### Finding the pressure that gives Li3SeS2 (P4/mmm) a chosen lattice parameter a

Suppose we want the lattice parameter a of Li3SeS2 (P4/mmm) to be 2.811 Å, within 0.010 Å. At which pressure does this happen? We find out through calculations with PET-OMat-S, run in UPET 0.3.1. Only 0, 5, 10, 15 and 20 GPa are available as settings for the runs, and any answer must be chosen from among them.

Our first calculation, at 0 GPa, yields 2.958 Å.

Because the current value is too high, we need to push it the other way. Here a basic physical fact helps: pressure usually shortens the lattice parameters. Following it, we choose 10 GPa and obtain 2.812 Å.

The result lies within the tolerance, which means the search is finished. Reaching 2.811 Å took two runs.